**Finding the strain along [001] under uniaxial stress that gives In2BSb3 (Imm2) a chosen volume per atom**

The aim is to find the strain along [001] under uniaxial stress at which the volume per atom of In2BSb3 (Imm2) reaches 28.04 Å³, within 0.02 Å³. Calculations with PET-MAD-S 1.6 in UPET 0.3.1 answer this. The available runs cover the settings -2.4, -1.2, 0, +1.2 and +2.4 %. No other setting can be run.

The initial setting is +1.2 %. It gives 28.37 Å³. It is known that stretching a crystal usually gives it more volume. With the current value too high, this fixes the side on which the next setting lies. The run at -1.2 % gave 28.15 Å³.

A straight line through the last two runs reaches the target at about -2.4 %. The nearest available setting is -2.4 %, which gives 28.05 Å³. With this result, the target of 28.04 Å³ is met within the tolerance. The search is complete.